# Screening of films with (11-20) faces for a target ionisation energy

It is to be found which of 11 films with (11-20) faces reaches an ionisation energy of 8.771 eV to within 0.060 eV. For this, PBE0@PBE calculations in GPAW are run on one candidate at a time. Relaxation of the crystal structures was carried out earlier with LDA.

For each candidate, the band gap has been determined in earlier calculations. These values are collected in the table below.

```
candidate         crystal structure             film  band gap (eV)
Mg3ZnO4(11-20)                 P3m1            6.4 Å           4.93
SnC(11-20)                 wurtzite  3.5 Å, H-capped           5.37
Zn2CdTe3(11-20)                P3m1            6.5 Å           2.89
Cs2ICl(11-20)                  R-3m           10.0 Å           5.41
Si3Ge(11-20)                   P3m1  5.8 Å, H-capped           3.53
Mg2ZnCdO4(11-20)               P3m1            4.9 Å           4.18
NaNbO3(11-20)                   R3c            8.1 Å           5.45
NaAlSeS(11-20)                  R3m           16.2 Å           3.59
B3SbAsP(11-20)                 P3m1            6.8 Å           1.60
AlGaSbAs(11-20)                 R3m            8.3 Å           1.99
InAlN2(11-20)                  P3m1            8.2 Å           2.84
```

In choosing candidates, use is made of earlier results for films with (11-20) faces, in which a higher ionisation energy was mostly found where the band gap was larger.

A first calculation was made for Mg2ZnCdO4(11-20), giving 7.252 eV. The value is too low. The search moves to a larger band gap. For NaNbO3(11-20), with 5.45 eV, the result is 8.744 eV. The target of 8.771 eV is met by this crystal, so the search is ended here.